Calculations with PET-OMat-S in UPET were used to find the pressure that brings the change in volume per atom of NbVSiN (R3m) to −3.27 % within 0.10 %. The computed settings are restricted to 1.5, 3, 4.5 and 6 GPa.

At 4.5 GPa, the first calculation yields −2.50 %. The value is too high. To determine the direction of change, a second run at 1.5 GPa was made, which gives −0.88 %. From a straight line through the previous two runs, the target is expected at about 5.9 GPa. The next run was therefore made at 6 GPa and gives −3.26 %. With this result inside the tolerance, the search is complete. It required three runs.